Locating the pressure that sets the volume per atom of TaNbSiC (R3m)

We sought the pressure at which the volume per atom of TaNbSiC (R3m) reaches 13.26 Å³, within 0.03 Å³, using PBEsol calculations in GPAW. Calculations are available only at 0, 2.5, 5 and 10 GPa.

The first run, at 0 GPa, gave 13.86 Å³. So far the result is too high. It is known that pressure lowers the volume per atom. The search therefore moves to 5 GPa. There the value is 13.54 Å³. A linear estimate from the last two runs places the target near 9.4 GPa. We used the nearest available setting, 10 GPa, and obtained 13.26 Å³. This lies within the tolerance of the target value. No further runs are needed.